We want to know at what biaxial strain in the (001) plane the minimum direct gap of BaHf2PbO6 (P4/mmm) comes to 5.596 eV, give or take 0.020 eV. To find out, we run PBE0@PBE in GPAW. Before running these calculations, we relaxed all structures with LDA. The settings we are able to run are -3, -2, -1 and 0 %, and no others.

Starting at -3 %, we obtain 5.449 eV. The first run used the setting at one end of the range, and its result was too low. That leaves only the settings on one side, so the next run uses -2 %, which gives 5.554 eV. We moved in the right direction but are not there yet. The next run, further on at -1 %, gives 5.647 eV. The search ends without a match. The results for -2 % and -1 %, which sit next to each other, bracket the target of 5.596 eV, yet both miss it by more than the tolerance. -2 % is closer, at 5.554 eV, and a linear estimate puts the target at about -1.5 %.